**ZnCdTe2 (P-4m2): finding the share of Te replaced by Bi that gives the wanted distance to the site's neighbours**

The task: find the share of Te replaced by Bi at which ZnCdTe2 (P-4m2) has a distance to the site's neighbours of 2.724 Å, within 0.002 Å. We use PBEsol in VASP for each run. Pick from 0, 6.25, 12.5 and 25 %. Those are the only settings we can run.

Our first setting is 12.5 %. It gives 2.739 Å. Too high. We do not yet know which way the setting should move. A second run at 0 % gives 2.721 Å. One result at 0 % and one at 12.5 % bracket the target. So we go to 6.25 %, in between. It gives 2.729 Å. The settings 0 % and 6.25 % are neighbours, and the target of 2.724 Å lies between their results. Neither result is within the tolerance, though. The closest is 0 %, with 2.721 Å. A straight line between the two results reaches the target at about 2.3 %.

The following table sums up the runs. Rows follow the order in which they were made.

| share replaced (%) | mean distance to neighbours (Å) |
|---|---|
| 12.5 | 2.739 |
| 0 | 2.721 |
| 6.25 | 2.729 |